## Share of In replaced by Al needed for a given lattice parameter b of In2TeSe (single layer)

The question is at which share of In replaced by Al the lattice parameter b of In2TeSe (single layer) reaches 20.16 Å, within 0.06 Å. Calculations with PBEsol in GPAW answer it. Runs are available only at 0, 33.3, 66.7, 83.3 and 100 %.

The search starts at 83.3 %. The result is 20.40 Å. The value is above the target. The direction is not yet known. A second run at 66.7 % gives 20.59 Å. The value moved away from the target. So the next run is at 100 %, in the other direction. It gives 20.16 Å. The target of 20.16 Å is reached within the tolerance. The search ends here after three runs.